The aim here is to find the biaxial strain in the (0001) plane at which the band gap of MoTe2 (P6_3/mmc) reaches 0.788 eV within 0.004 eV, using r2SCAN calculations in GPAW. The calculations start from structures that had already been relaxed with rev-vdW-DF2. Runs are available at -0.75, 0, +0.75 and +1.5 % and at no other settings, which means the setting in question can only be one of these.

The initial run is made at 0 % and gives 0.826 eV.

Being too high, this value calls for a second run to settle the direction, made at +1.5 % and giving 0.756 eV.

From a straight line through the last two runs, the target should be reached at about +0.81 %. The next run is therefore made at +0.75 %, the nearest setting available, and gives 0.787 eV.

With 0.787 eV at +0.75 %, the target of 0.788 eV is met, after three runs in total.

Taken together, the runs described above are summarized below in the order of their execution.

```
strain (%)  band gap (eV)
0                   0.826
1.5                 0.756
0.75                0.787
```